The question is at which share of S replaced by Te the volume per atom of Cd4SeS3 (Cm) reaches 33.4 Å³, within 0.4 Å³. I answered it with r2SCAN calculations in VASP 6.6.1. The choice is limited to 0, 33.3, 66.7 and 100 %, so any answer has to be one of those.

A first calculation at 33.3 % comes out at 28.6 Å³.

This falls short of the target. To find out which way to move, the next run is at 100 %, and it comes out at 33.6 Å³.

That is within the tolerance, so the search stops here.

Interpolated between the runs, the setting for exactly 33.4 Å³ is about 97.3 %.